Matching a wanted maximum zone-centre phonon frequency without LO shift within crystals that contain niobium

Which of 10 crystals that contain niobium has a maximum zone-centre phonon frequency without LO shift of 481.11 cm⁻¹, within 6.00 cm⁻¹? The maximum zone-centre phonon frequency without LO shift is calculated with r2SCAN in GPAW 26.7.0, one candidate at a time.

The mean nearest-neighbour distance of each candidate is known from earlier calculations. The values are listed below.

| candidate | structure | mean nearest-neighbour distance (Å) |
|---|---|---|
| NbAu2 | P6/mmm | 2.72 |
| NbAl3 | I4/mmm | 2.71 |
| NbGa2 | P6/mmm | 2.64 |
| Li3NbS4 | P-43m | 2.37 |
| NbP | rock salt | 2.53 |
| NbMo | Cmmm | 2.77 |
| TaNb3Bi2As2 | Pmm2 | 2.71 |
| NbAlRu2 | P4/mmm | 2.66 |
| NbS | NiAs type | 2.57 |
| NbAu3Te3Se | R3m | 2.62 |

Earlier work on crystals that contain niobium shows a trend. A larger mean nearest-neighbour distance mostly comes with a lower maximum zone-centre phonon frequency without LO shift. The next candidate is chosen with this in mind.

For NbMo, the first candidate, the maximum zone-centre phonon frequency without LO shift is 246.05 cm⁻¹.

This lies below the target. We therefore try NbP, whose mean nearest-neighbour distance is smaller, at 2.53 Å. Its result is 274.63 cm⁻¹.

The result is too low. We turn to a smaller mean nearest-neighbour distance and choose Li3NbS4 (2.37 Å). It yields 484.83 cm⁻¹.

The crystal matches the target within the tolerance. The search ends.